Finding the share of N replaced by As that gives AlGa2N3 (Pm) the mean nearest-neighbour distance we want

At which share of N replaced by As does AlGa2N3 (Pm) reach a mean nearest-neighbour distance of 2.009 Å, within 0.030 Å? I worked this out with PET-OMat-S calculations in UPET. Runs are possible at 0, 33.3, 66.7, 83.3 and 100 % and at no setting in between.

First I tried 83.3 % and got 2.296 Å. The value was above the target, so I added a run at 100 % to see the direction. That gave 2.486 Å. A linear estimate from the last two runs gives about 58 %. Running at 66.7 %, the nearest setting available, gave 2.185 Å. A straight line through the last two runs reaches the target at about 47 %. The nearest setting available is 33.3 %, which gave 2.016 Å. That was close enough, so the search ended after four runs.